Nb3WO8 (C2/m): lattice parameter a controlled by share of Nb replaced by Ta

Which share of Nb replaced by Ta gives Nb3WO8 (C2/m) a lattice parameter a of 9.9158 Å, to within 0.0001 Å? r2SCAN runs in the unnamed plane-wave code settle this. The accessible settings are limited to 0, 33.3, 66.7 and 100 %.

Starting at 100 %, the result is 9.9374 Å.

With the first run at the edge of the range already too high, the remaining candidates all lie on one side. The next is 33.3 %, with 9.9160 Å.

The change was in the right direction but too small, so the next run is further on, at 0 %. It gives 9.9154 Å.

Result: no setting qualifies. The neighbours 0 % and 33.3 % bracket 9.9158 Å without reaching the tolerance. 33.3 % is nearer, with 9.9160 Å. On a straight line between them, 9.9158 Å is reached at about 22 %.